The band gap of ZrGe2SnO6 (R3m) depends on the pressure. Runs with PBEsol in VASP are used to find where it comes to 2.205 eV, within 0.006 eV. Runs can only be done at 0, 3, 6 and 9 GPa. Nothing in between is available.

Starting at 3 GPa, the calculation returns 2.285 eV. The value is above the target. To find the direction, a second run is made at 9 GPa, giving 2.329 eV.

Since the last step led away from the target, we go to the other side, to 0 GPa, and obtain 2.202 eV. This lies within the tolerance, and the search ends. Interpolation puts the setting for exactly 2.205 eV at roughly 0.11 GPa.